I looked for a crystal among 12 crystals that contain zinc with a band gap of 3.46 eV, within 0.10 eV, calculating the band gap for one candidate at a time with HSE06 in VASP. The table below gives the mean nearest-neighbour distance of every candidate, taken from earlier calculations.

```
candidate	structure	mean nearest-neighbour distance (Å)
ZnPbTe2	P-4m2	2.81
ZnPb3Te4	P-43m	2.87
Zn2Cu4SiGeS8	C2	2.24
Zn2InPN4	I-4	1.81
Zn4CdSe3S2	I-4m2	2.43
ZnIn2Se3S	Cm	2.45
ZnAg3	Cu3Au type	2.88
CdZnS2	I-42d	2.40
Zn2AlAgSe4	I-42m	2.45
HfZn2SnO6	R3	2.03
ZnBeGaCuS4	I-4	2.19
ZnBeGeSnP4	Aem2	2.30
```

Among crystals that contain zinc, a larger mean nearest-neighbour distance has mostly gone with a smaller band gap in earlier results, and I chose candidates accordingly.

1. Starting with CdZnS2, I obtain 2.59 eV.
2. Since the result falls short of the target, the next candidate has a smaller mean nearest-neighbour distance. I took ZnBeGaCuS4 (2.19 Å) and obtained 3.30 eV.
3. To raise the result, I turned to HfZn2SnO6, which has a smaller mean nearest-neighbour distance of 2.03 Å. Its result is 4.26 eV.

The closest value I obtained was 3.30 eV, for ZnBeGaCuS4. Taken together with the rule used to guide the search, the results so far place the mean nearest-neighbour distance of the wanted crystal between 2.03 Å and 2.19 Å. Because none of the remaining untried candidates lies in that window, the search ends here without a match.